Here I looked for the strain along [001] under uniaxial stress that gives NbCrN2 (Pmm2) a Fermi velocity of 2.734 ×10⁵ m/s, allowing a deviation of 0.020 ×10⁵ m/s. All runs used PBEsol in GPAW 26.7.0. Keep in mind that we can only run the calculations at -1.2, 0, +1.2 and +2.4 %, so the answer has to be one of those settings.

At 0 %, the starting point, the result is 2.701 ×10⁵ m/s. This is below the target. With only one point it is not clear in which direction to move, so I tried +2.4 % next, which gives 2.545 ×10⁵ m/s. The value moved away from the target, so I went the other way, to -1.2 %, which gives 2.782 ×10⁵ m/s. Between -1.2 % and 0 % there is no setting left to try, and neither result is within the tolerance of the target. The target, 2.734 ×10⁵ m/s, lies between them. The nearest result is that of 0 %, 2.701 ×10⁵ m/s, and a linear interpolation puts the crossing at about -0.5 %.

The table below collects all of these runs, in the sequence in which they were carried out.

| strain (%) | mean Fermi velocity (×10⁵ m/s) |
|---|---|
| 0 | 2.701 |
| 2.4 | 2.545 |
| -1.2 | 2.782 |